# Selecting one of the crystals that contain germanium by its band gap

Which of 13 crystals that contain germanium has a band gap of 3.725 eV, within 0.200 eV? To answer this, I calculated the band gap of one candidate after another with PBE+D3(BJ) in VASP 6.6.1.

For reference, the candidates and their mean nearest-neighbour distance, known from earlier calculations, are:

| candidate | mean nearest-neighbour distance (Å) |
|---|---|
| MgGeI2O2 (Pmm2) | 2.270 |
| GeSnO4 (Cmmm) | 1.948 |
| Tl2GePbTe2 (R3m) | 2.831 |
| GeO2 (I4/m) | 1.895 |
| GaGeSnSb3S8 (Pm) | 2.457 |
| K2GeBr6 (P2_1/c) | 2.696 |
| SiGeO4 (C2) | 1.691 |
| GeC (rock salt) | 2.173 |
| MgGeO3 (P4mm) | 1.866 |
| CdGeCl6 (R3) | 2.368 |
| GeSn3C2 (I-4m2) | 2.298 |
| Al2GePbI2 (P3m1) | 2.826 |
| GeCN2O (Cc) | 1.514 |

Among crystals that contain germanium, a larger mean nearest-neighbour distance has mostly gone with a smaller band gap in earlier results, and I chose candidates accordingly.

1. The band gap of Tl2GePbTe2, the first candidate, is 0.000 eV.
2. Because this is too low, I picked SiGeO4 next, with a smaller mean nearest-neighbour distance (1.691 Å). The calculation yields 3.843 eV.

The search therefore ends here, with this crystal as the one sought.